## Selecting from crystals of three elements by maximum zone-centre phonon frequency without LO shift

The question is which of 13 crystals of three elements has a maximum zone-centre phonon frequency without LO shift of 569.50 cm⁻¹ within 20.00 cm⁻¹. To answer it, we calculate the maximum zone-centre phonon frequency without LO shift with WC in SIESTA 5.4.2, taking the candidates one by one. Earlier calculations provide the bulk modulus for each of the candidates, and we collect these values in the table that follows.

| candidate | structure | bulk modulus (GPa) |
|---|---|---|
| CaZn3O4 | Amm2 | 121.20 |
| Hg3TeS2 | I-4m2 | 58.03 |
| B2SbAs | P3m1 | 111.42 |
| FeRuSe4 | P2/m | 143.33 |
| MgAlSi | P4/nmm | 65.06 |
| In4Sb3P | P-4m2 | 47.21 |
| MgZnO2 | Pmn2_1 | 109.63 |
| Pb2SeS | P4/mmm | 55.75 |
| Ti2N2O | I4/mmm | 178.54 |
| TlCuTe2 | P-4m2 | 43.92 |
| TaFeSb | half-Heusler | 194.93 |
| Y2ZnRh | P4/mmm | 88.71 |
| Sc3TiN4 | Pm-3m | 232.48 |

Within crystals of three elements, earlier results show that a higher maximum zone-centre phonon frequency without LO shift is mostly found together with a higher bulk modulus, and we let this guide the choice. For the first candidate, Hg3TeS2, the maximum zone-centre phonon frequency without LO shift comes to 262.38 cm⁻¹. To raise the result, a candidate with a higher bulk modulus is selected: FeRuSe4 (143.33 GPa), giving 308.81 cm⁻¹. As the last result is too low, we pick Sc3TiN4, whose bulk modulus of 232.48 GPa is higher, and find 568.09 cm⁻¹. This crystal thus meets the target of 569.50 cm⁻¹ within the tolerance, and the search is complete after three runs.